## Determination of the biaxial strain in the (001) plane at which In2SiGeO7 (Cm) attains a specified density

For In2SiGeO7 (Cm), the biaxial strain in the (001) plane is to be found at which the density equals 5.420 g/cm³ within 0.010 g/cm³. Runs are made with r2SCAN in GPAW 26.7.0. Runs are limited to the following settings: -1.5, 0, +1.5 and +3 %.

The initial run is carried out at 0 % and gives 5.344 g/cm³.
Because stretching a crystal usually lowers its density, a value that is too low indicates on which side the search should continue. Accordingly, -1.5 % is tried next, and 5.426 g/cm³ is obtained.
With this result inside the tolerance, the search is complete after two runs.
Interpolation between the calculated points places exactly 5.420 g/cm³ at roughly -1.39 %.